Calculations with PBE+D3(BJ) in VASP are used to identify which of 9 films that contain selenium has an ionisation energy of 4.52 eV, within 0.05 eV. The candidates are treated one at a time. Prior to these calculations, all structures were relaxed with PBE.

Earlier calculations provide the band gap for each candidate, as given in the following table.

```
candidate        crystal structure   film  band gap (eV)
NaGaSe2(101)                I4/mcm  4.9 Å            2.0
AlAgSeS(010)                    Cc  8.3 Å            1.8
Zn3TeSeS(010)                   Cm  8.2 Å            2.0
BiSeI(010)                    Pnma  4.2 Å            2.0
NaBiSeS(100)                Pmn2_1  8.4 Å            0.6
Zn5Se3S2(100)                I-4m2  8.0 Å            2.0
HgSe(110)              zinc blende  6.6 Å            0.7
ZnHgTeSe(11-20)                R3m  8.8 Å            1.0
CdSe(110)              zinc blende  6.6 Å            1.5
```

Among films that contain selenium, a larger band gap has mostly gone with a higher ionisation energy in earlier results, and the search makes use of this. The search begins with HgSe(110), which gives 5.34 eV. With the value too high, NaBiSeS(100) is chosen next for its smaller band gap of 0.6 eV. Its result is 4.51 eV. Having reached the target after two runs, the search ends with this crystal.